Matching a required formation energy within crystals that contain tantalum

The formation energy of 12 crystals that contain tantalum is calculated one candidate at a time, with MACE-MPA-0 in MACE, until one reaches -1.92 eV/atom within 0.07 eV/atom.

Earlier calculations provide the mean nearest-neighbour distance listed below for each candidate.

| candidate | structure | mean nearest-neighbour distance (Å) |
|---|---|---|
| TaInPb2O6 | P4/mmm | 2.1778 |
| Ta3NbO10 | P4mm | 1.9168 |
| ScTaSn2O6 | P4/mmm | 2.1532 |
| Ti2TaWN4 | P3m1 | 2.1551 |
| Ta2MoN3 | R32 | 2.2106 |
| Ta2Si | I4/mcm | 2.6105 |
| TaInSeS | Pmc2_1 | 2.6383 |
| Ta4FeTe4Se4 | F-43m | 2.5662 |
| Ta4AlC3 | P6_3/mmc | 2.2733 |
| Ta3CoW2Mo3 | R3 | 2.7264 |
| TiTaB2 | R-3m | 2.2732 |
| LaTaSe4 | Cmc2_1 | 2.6280 |

The choice is guided by earlier results for crystals that contain tantalum: a larger mean nearest-neighbour distance usually comes with a higher formation energy. Starting with LaTaSe4 gives a formation energy of -1.13 eV/atom. The value lies above the target, so Ta4AlC3 is chosen for its smaller mean nearest-neighbour distance, 2.2733 Å. It yields -0.63 eV/atom. The rule of thumb fails for Ta4AlC3, whose result lies further from the target. The mean nearest-neighbour distance is not the only factor. Since the value is too high, we choose Ta3NbO10, with a smaller mean nearest-neighbour distance of 1.9168 Å, and obtain -2.84 eV/atom. The last two results, joined by a straight line, suggest a mean nearest-neighbour distance of about 2.0652 Å. The nearest candidate still available is ScTaSn2O6 at 2.1532 Å. It gives -2.39 eV/atom. The value falls short of the target, so the next candidate has a larger mean nearest-neighbour distance. Ta2MoN3, at 2.2106 Å, gives -0.84 eV/atom. Following a linear estimate, the target should lie at a mean nearest-neighbour distance of about 2.1706 Å. No remaining crystal is closer to this than TaInPb2O6, at 2.1778 Å. Its result is -1.95 eV/atom. That is close enough to the target, and this crystal is the one looked for.